**SnSiO4 (P2_1): finding the biaxial strain in the (010) plane that gives a chosen volume per atom**

The task is to find the biaxial strain in the (010) plane that gives SnSiO4 (P2_1) a volume per atom of 14.833 Å³, to within 0.020 Å³. The volume per atom is calculated with PBEsol in VASP 6.6.1. Calculations can be run only at the settings -0.5, 0, +0.5 and +1 %.

Starting at 0 %, we obtain 14.695 Å³. The value so far is too low. It is known that stretching a crystal usually gives it more volume. The next setting is therefore +1 %, on the side this points to. It gives 14.956 Å³. By a linear estimate, the target lies at about +0.53 %. The closest setting we can use is +0.5 %, which gives 14.826 Å³. This meets the target of 14.833 Å³ within the tolerance. The search stops after three runs.